At what biaxial strain in the (001) plane does the density of BaFe2As2 (I4/mmm) reach 6.86 g/cm³, within 0.01 g/cm³? Calculations with MS2 in VASP are used to answer this. Only the settings 0, +1, +2 and +3 % may be used for the runs.

At 0 %, the starting point, the result is 6.97 g/cm³. The value so far is too high. Since stretching a crystal usually lowers its density, the next setting is +2 %, which gives 6.90 g/cm³.

Linear estimation from the last two runs suggests +3.1 %. Taking the nearest available setting, +3 %, one obtains 6.86 g/cm³. This falls within the tolerance of the target, so the search ends.

The runs described above are listed below in the order in which they were carried out.

```
strain (%)  density (g/cm³)
0                      6.97
2                      6.90
3                      6.86
```